A screen of crystals of space group P3m1 by mean nearest-neighbour distance

The aim is to find, among 10 crystals of space group P3m1, a crystal with a mean nearest-neighbour distance of 2.016 Å within 0.030 Å. Candidates are calculated one after another with PBEsol in the unnamed plane-wave code.

Each candidate is listed here with its mean atomic mass, which needs no new calculation.

| candidate | mean atomic mass (u) |
|---|---|
| LaY2ScO6 | 46 |
| Hg3Pb3Te4Se2 | 158 |
| ZrSi3Ge2C2 | 43 |
| Si6Ge7Sn2C | 58 |
| TiSi5C6 | 22 |
| Ga6SbAs5 | 76 |
| KLuMgH6 | 27 |
| ScAlB2N4 | 19 |
| TaC | 96 |
| Co3Pd4Sn4 | 98 |

For crystals of space group P3m1, earlier results suggest that the mean atomic mass and the mean nearest-neighbour distance tend to rise together. Candidates with a higher mean atomic mass are therefore expected to have a larger mean nearest-neighbour distance. We start with ZrSi3Ge2C2, which gives 2.108 Å. Since the value is too high, we turn to KLuMgH6, with a lower mean atomic mass of 27 u. The result is 2.010 Å. This meets the target: KLuMgH6 gives 2.010 Å.